**Determination of the biaxial strain in the (100) plane at which CoPtRuSi6 (Imm2) attains a specified density**

A value of the biaxial strain in the (100) plane is sought for which CoPtRuSi6 (Imm2) has a density of 6.597 g/cm³, within 0.004 g/cm³. The density is calculated with PBE using VASP 6.6.1. Runs are limited to the following settings: -1, -0.5, 0, +0.5 and +1 %.

The initial run is carried out at 0 % and gives 6.572 g/cm³. A value that is too low has been obtained up to this point. Given that stretching a crystal usually lowers its density, the next run is made at −1 %. The result is 6.620 g/cm³. On a straight line through the last two results the target lies near −0.52 %. This is approximated by −0.5 %, which gives 6.596 g/cm³. The target of 6.597 g/cm³ is thus reached within the tolerance, and the search ends here.